Our goal was a density of 8.52 g/cm³, within 0.06 g/cm³, for ZrHfSiGe (Pmn2_1). The question was which share of Zr replaced by Sc gave this, and we found out by calculation with PBEsol in VASP. We could only run calculations at 0, 25, 50, 75 and 100 %, so we limited the search to these settings.

We started at 50 % and got 8.23 g/cm³. Too low. One run did not tell us the direction, so we made a second one at 0 % and got 8.78 g/cm³.

We drew a straight line through the last two results. It crossed the target at about 24 %, so we ran the nearest available setting, 25 %, and got 8.51 g/cm³. This met the target of 8.52 g/cm³ within the tolerance, so we stopped.